Target: a mean nearest-neighbour distance of 2.387 Å ± 0.002 Å for Zn2SeS (P3m1). Runs with PBE in GPAW 26.7.0 vary the biaxial strain in the (0001) plane until the target is met. Runs are possible only at -1, 0, +1 and +2 %.

At +2 %, the first result is 2.408 Å. The current result is too high. It is known that stretching a crystal usually moves its atoms apart. This points to +1 %, which gives 2.400 Å. A straight line through the last two runs reaches the target near -0.6 %. The nearest available setting is -1 %, which gives 2.384 Å. The target falls between the values at -1 % and +1 %. A run at 0 %, which lies between them, gives 2.392 Å. The search ends without a match. The target of 2.387 Å lies between the results for -1 % and 0 %, two neighbouring settings, yet both miss by more than the tolerance. -1 % comes closest and gives 2.384 Å. Linear interpolation puts the target at about -0.6 %.

Here are the runs, listed in the order in which they were carried out.

```json
[
  {"strain (%)": 2, "mean nearest-neighbour distance (Å)": 2.408},
  {"strain (%)": 1, "mean nearest-neighbour distance (Å)": 2.400},
  {"strain (%)": -1, "mean nearest-neighbour distance (Å)": 2.384},
  {"strain (%)": 0, "mean nearest-neighbour distance (Å)": 2.392}
]
```